### Which of the crystals that contain magnesium reaches a given band gap

Among 11 crystals that contain magnesium, we look for one with a band gap of 0.50 eV within 0.10 eV, calculating the band gap with LDA in SIESTA 5.4.2 for one candidate at a time.

The following table shows the mean nearest-neighbour distance of each candidate, taken from earlier calculations.

| candidate | mean nearest-neighbour distance (Å) |
|---|---|
| Mg8Se5S3 (R3m) | 2.4955 |
| MgZrO3 (I4/mcm) | 2.0945 |
| MgCd2Se3 (P3m1) | 2.5735 |
| Mg4SiGeO8 (P3m1) | 1.7994 |
| MgCdSn2Se4 (P2/m) | 2.8263 |
| MgCrO2 (R-3m) | 2.0591 |
| MgSiP2 (Pna2_1) | 2.3036 |
| MgGa4CdO8 (F-43m) | 2.0003 |
| Mg3AsH3 (Pm-3m) | 2.4359 |
| MgZnO2 (Cm) | 1.9494 |
| MgSnAsP (R3m) | 2.5138 |

For crystals that contain magnesium, earlier results link a larger mean nearest-neighbour distance to a mostly smaller band gap, and the search relies on this link. We begin with Mg4SiGeO8, which gives 3.92 eV. We continue with MgCd2Se3, whose mean nearest-neighbour distance is larger at 2.5735 Å, because the last result is too high. This yields 1.04 eV. A straight line through the last two results puts the target at a mean nearest-neighbour distance of about 2.7186 Å. Of the remaining candidates, MgCdSn2Se4 comes closest, with 2.8263 Å, and gives 0.00 eV. None of the untried candidates has a mean nearest-neighbour distance between 2.5735 Å and 2.8263 Å, the range in which the results so far and the search rule place the wanted crystal. The search therefore ends after three runs without finding it. The closest value belongs to MgCdSn2Se4, at 0.00 eV.